# Screening crystals that contain phosphorus by minimum direct gap

The task is to find which of 12 crystals that contain phosphorus comes to a minimum direct gap of 1.077 eV, allowing 0.060 eV. The candidates are calculated with r2SCAN in VASP 6.6.1, one at a time. The crystal structures used here had been relaxed beforehand with a different method, PBEsol.

The mean atomic mass of each candidate is already known and is listed in the table below.

```
candidate,mean atomic mass (u)
Ga4AsP3 (R3m),55.84
Ga2In2As3P (Pm),78.10
Al3As2P (P3m1),43.63
Al3SbAsP (Imm2),51.43
AlCuSb2P2 (C2),66.00
GaIn3As2P2 (Pmm2),78.25
Al4Sb3P (Pmm2),63.02
AlB3P2N2 (P3m1),18.67
In3AsP2 (Cc),80.22
B2PN (P3m1),16.65
Ga2AsP (R3m),61.34
Al3In2AsP4 (R3m),50.94
```

Among crystals that contain phosphorus, the minimum direct gap has mostly been found to decrease as the mean atomic mass becomes higher in earlier results, so this helped decide which candidate to try next.

The first candidate is Ga4AsP3, and its minimum direct gap comes out as 1.658 eV.

The value is too high. The next choice is therefore Ga2In2As3P, which has a higher mean atomic mass of 78.10 u, and its result is 0.578 eV.

The last two results give a straight line. The target lies at a mean atomic mass of about 67.82 u. Of the candidates left, AlCuSb2P2 is closest (66.00 u). It gives 1.096 eV.

With this value inside the tolerance, this crystal is the one that was looked for.